We want to find the strain along [001] under uniaxial stress at which AlGa3As2P2 (Cm) has a mean nearest-neighbour distance of 2.3872 Å, give or take 0.0006 Å. To find it, we run PET-OMat-S+D3(BJ) in UPET. Runs exist for -1.5, -0.75, 0, +0.75 and +1.5 %. Those are the only settings we can pick from.

We start at 0 % and get 2.3837 Å. The current value is too low. It is known that stretching a crystal usually moves its atoms apart. Following that, the next setting is +1.5 %, with a result of 2.3893 Å.

Using a straight line through the two latest runs, we'd expect the target at about +0.94 %. We run the nearest setting, +0.75 %, and get 2.3870 Å. So the result falls within the tolerance, and the search is finished after three runs.

To keep track, the table below lists every run so far in the order it was carried out.

| strain (%) | mean nearest-neighbour distance (Å) |
|---|---|
| 0 | 2.3837 |
| 1.5 | 2.3893 |
| 0.75 | 2.3870 |